Which share of In replaced by Al puts the mean nearest-neighbour distance of GaIn2As3 (Imm2) at 2.466 Å, within 0.002 Å? Calculations with PBEsol in GPAW settle it. Runs are only available at 0, 25, 50, 75 and 100 %.

At 50 % the result is 2.483 Å. That is too high, and one run doesn't tell which way to go, so I tried 25 %: 2.501 Å. Drawing a straight line through the last two results gives about 74 %. At 75 %, the closest setting, the result is 2.469 Å. That moved the right way but too little. At 100 % I get 2.461 Å. No setting reaches 2.466 Å within the tolerance. 75 % and 100 % are neighbours and bracket it, but both miss. The closest is 75 % with 2.469 Å, and a straight line between the two results crosses 2.466 Å at about 84 %.